Choosing the biaxial strain in the (0001) plane that gives Si7SnC8 (P3m1) a wanted mean nearest-neighbour distance

We want the biaxial strain in the (0001) plane at which Si7SnC8 (P3m1) has a mean nearest-neighbour distance of 1.8938 Å, give or take 0.0009 Å. To find it we run PET-MAD-S 1.6 calculations with UPET. We're limited here, because the only settings available for a run are -2.4, -1.2, 0, +1.2 and +2.4 %.

Beginning at 0 %, the result is 1.8970 Å. What we have so far is too high. Physics helps here: stretching a crystal usually moves its atoms apart. Following that, the next setting is -2.4 %, and it gives 1.8857 Å. From the last two runs, a straight line suggests about -0.7 %. So -1.2 % is next, being the nearest we have, and it comes out at 1.8934 Å. This lands close enough to 1.8938 Å, so we are done after three runs.